The question is at which pressure the volume per atom of TiCrAlC (P3m1) reaches 11.833 Å³, within 0.020 Å³. It is answered by PBEsol calculations in GPAW. Runs can be performed at the following settings only: 0, 2, 4 and 6 GPa.

A starting run at 0 GPa yields 12.100 Å³. It is known that pressure lowers the volume per atom. With the current value too high, the search was therefore moved to 2 GPa, which gave 11.963 Å³. The linear estimate from the last two runs is about 3.9 GPa. At 4 GPa, the closest setting available, 11.833 Å³ is obtained. The result lies close enough to the target, and no further runs are needed. In total, three runs were made.